I looked for a crystal among 12 crystals of three elements with a minimum direct gap of 2.796 eV within 0.100 eV, calculating one candidate at a time with SCAN in VASP. Each candidate's mean atomic mass is known beforehand and listed here.

| candidate | structure | mean atomic mass (u) |
|---|---|---|
| LiVO3 | R-3 | 21 |
| GaCuO2 | R-3m | 41 |
| ScAlN2 | P-4m2 | 25 |
| Ag2PtF6 | P-3m1 | 58 |
| RbPbBr3 | cubic perovskite | 106 |
| K2PdBr4 | P4/mmm | 72 |
| MgZnO2 | P-4m2 | 30 |
| CaWO4 | I4_1/a | 48 |
| GaSbN2 | P3m1 | 55 |
| In5As2P3 | I-4m2 | 82 |
| LiRhO2 | R-3m | 35 |
| In6MoO12 | R-3 | 51 |

In earlier results for crystals of three elements, the minimum direct gap was mostly smaller where the mean atomic mass was higher. I took this as the guide for the search. For GaSbN2, the first candidate, the result is 0.707 eV. That is too low, so the next candidate has a lower mean atomic mass: LiVO3, at 21 u. It gives 2.847 eV. This is the crystal in question. The search is finished after two runs.